Finding the biaxial strain in the (0001) plane at which VN (NiAs type) reaches a wanted mean nearest-neighbour distance

At which biaxial strain in the (0001) plane does the mean nearest-neighbour distance of VN (NiAs type) reach 2.0253 Å, within 0.0010 Å? We answer this with LDA calculations in GPAW 26.7.0. Runs can be performed at -3, -2, -1 and 0 %, but not at any intermediate setting.

The first calculation, at 0 %, yields 2.0331 Å. The value we have is too high, and stretching a crystal usually moves its atoms apart. This places the next run at -2 %, which returns 2.0172 Å. Drawing a straight line through the latest two points puts the target near -1.0 %. At -1 %, the closest setting, the result is 2.0251 Å. This matches the target of 2.0253 Å within the tolerance, so the search ends.